### The linear thermal expansion coefficient at 300 K of InI (Cmcm) as a function of pressure: locating the target

This part of the work searches over pressure for InI (Cmcm) until its linear thermal expansion coefficient at 300 K matches 30 ×10⁻⁶/K to within 1 ×10⁻⁶/K, using PBEsol calculations in VASP. For now, the set of settings we can run is limited to 0, 1, 2, 3 and 4 GPa.

The first run, at 0 GPa, gives 40 ×10⁻⁶/K.

A value that is too high from the very end of the range narrows things down to one side. Our next run therefore used 1 GPa, and it returned 30 ×10⁻⁶/K.

That is within the tolerance, so the search ends here after two runs.